### Search over pressure for a target density of PtIr5W6 (Pmm2)

For PtIr5W6 (Pmm2), the pressure is varied until the density comes to 21.481 g/cm³, within 0.030 g/cm³. The calculations use PBEsol in GPAW. The choice of setting is restricted to 0, 2.5, 5 and 10 GPa.

Starting at 10 GPa gives 21.757 g/cm³.

Because pressure raises the density, a value that is too high calls for a move toward 2.5 GPa. That run gives 21.336 g/cm³.

A linear estimate from the last two runs puts the target near 5.1 GPa. The next run is at 5 GPa, the closest setting available, and gives 21.480 g/cm³.

This matches the target within tolerance. Three runs in total.

All runs described above are listed below in the order in which they were made.

```
pressure (GPa)	density (g/cm³)
10	21.757
2.5	21.336
5	21.480
```